## Screening crystals of space group P4/mmm for a given maximum zone-centre phonon frequency without LO shift

Which of 10 crystals of space group P4/mmm has a maximum zone-centre phonon frequency without LO shift of 527.3 cm⁻¹, within 20.0 cm⁻¹? The maximum zone-centre phonon frequency without LO shift is calculated with SevenNet-0 in SevenNet, one candidate at a time.

Earlier calculations supply the mean nearest-neighbour distance for all candidates, which are listed here.

```
candidate,mean nearest-neighbour distance (Å)
RbMgCuF4,2.175
LaLuAl2O6,2.010
Fe5CoCuPt,2.551
Ti2Ta2Co5Ni,2.518
DyY2ClO4,2.363
NbMoSi4,2.651
CaSc2HfO6,2.137
V3Cr5,2.474
Fe2PtRu,2.620
Sr2MgPdO4,2.094
```

Earlier results for crystals of space group P4/mmm show that those with a larger mean nearest-neighbour distance mostly have a lower maximum zone-centre phonon frequency without LO shift, and this guides the choice. The first candidate is CaSc2HfO6, and its maximum zone-centre phonon frequency without LO shift comes out as 826.0 cm⁻¹. The result is too high. Next is V3Cr5, whose mean nearest-neighbour distance is larger at 2.474 Å, and it gives 282.8 cm⁻¹. By a straight line through the last two results, the target lies at a mean nearest-neighbour distance of roughly 2.322 Å. Next is DyY2ClO4 (2.363 Å), with a result of 541.2 cm⁻¹. This crystal is the one that was looked for, so the search ends here.